Calculations with G0W0@LDA in ABINIT, one candidate at a time, are to find which of 15 crystals that contain sulfur has a minimum direct gap of 5.114 eV within 0.100 eV. Before these calculations, the structures were relaxed with r2SCAN. Each candidate's mean atomic mass, known beforehand, is given below.

| candidate | structure | mean atomic mass (u) |
|---|---|---|
| CsLi3S2 | P-3m1 | 36.31 |
| Zn3SeS2 | P3m1 | 56.54 |
| AlAuS2 | P6_3/mmc | 72.02 |
| SrS | rock salt | 59.84 |
| SrMgS2 | P4/mmm | 44.01 |
| CdS | zinc blende | 72.23 |
| Au2S | Pn-3m | 142.00 |
| CaMgS2 | P4/mmm | 32.13 |
| ZrSO | half-Heusler | 46.43 |
| ZnS | wurtzite | 48.72 |
| AlAgS2 | P6_3/mmc | 49.74 |
| Ca2MgS3 | P-3m1 | 33.44 |
| Rb2S | antifluorite | 67.67 |
| Cd3SeS2 | P3m1 | 80.05 |
| ZnS | zinc blende | 48.72 |

Among crystals that contain sulfur, a higher mean atomic mass has mostly come with a smaller minimum direct gap in earlier results, which guides the selection.

The search starts with Zn3SeS2, which gives 2.289 eV. This result is too low, so a crystal with a lower mean atomic mass is taken next: Ca2MgS3, with a mean atomic mass of 33.44 u. It gives 5.079 eV. This crystal matches the target, and the search ends here.